Using PBE+D3(BJ) in GPAW, I searched for the biaxial strain in the (001) plane that gives LiInO2 (I4_1/amd) a band gap of 1.848 eV, within 0.005 eV. All structures come from an earlier relaxation with PBE. The available settings are -1.2, 0, +1.2 and +2.4 %, and I have no runs between them.

The run at 0 % comes first and gives 1.793 eV.

The value is too low. With only one run the direction is unknown, so I try +2.4 % next, which gives 1.859 eV.

I next take +1.2 %, between 0 % and +2.4 %, since the target lies between their results. This gives 1.846 eV.

It meets the target of 1.848 eV within the tolerance, so I made no further runs.